At which strain along [111] under uniaxial stress does the Poisson's ratio of ZnS (zinc blende) reach 0.304, within 0.001? Calculations with PBEsol in Quantum ESPRESSO are used to find out. For this, the options are -1.5, -0.75, 0, +0.75 and +1.5 %, with nothing outside that list.

First up is 0 %, giving 0.311. That is above the target, and a single run does not show which way to move, so a second run is made at +0.75 %. It gives 0.308. A linear estimate from the last two runs points to about +1.75 %. The closest setting we can use is +1.5 %, and it gives 0.304. This result is within tolerance, and the search is done.